Finding the biaxial strain in the (111) plane that gives FeNi2S4 (spinel) a chosen mean nearest-neighbour distance

For FeNi2S4 (spinel), the mean nearest-neighbour distance should reach 2.1700 Å, within 0.0008 Å. The biaxial strain in the (111) plane needed is found with CHGNet 0.3.0 in the chgnet package. Calculations are available only at -1.5, -0.75, 0, +0.75 and +1.5 %.

At 0 %, the first run gives 2.1671 Å. +1.5 % comes next and gives 2.1729 Å. It was chosen because the value so far is too low and stretching a crystal usually moves its atoms apart. Through the last two results, a straight line meets the target at about +0.75 %, so the next run is at +0.75 %. It gives 2.1697 Å. That lies close enough to the target of 2.1700 Å, and the search stops here.

The following table gives every run in the sequence in which it was carried out.

```
strain (%)  mean nearest-neighbour distance (Å)
0                                        2.1671
1.5                                      2.1729
0.75                                     2.1697
```